The aim of this series of runs is to find the biaxial strain in the (0001) plane at which the volume per atom of Ta2C (CdI2 type) reaches 13.858 Å³, within 0.020 Å³. Each run is a revPBE calculation in Quantum ESPRESSO. The settings available for runs are -1.5, -1, -0.5 and 0 %, and each run uses exactly one of them.

A first calculation at 0 % returns 14.069 Å³. The value so far was too high, and since stretching a crystal usually gives it more volume, the search moved to −1 %, which gave 13.868 Å³. With this the search was complete, since the result is within the tolerance.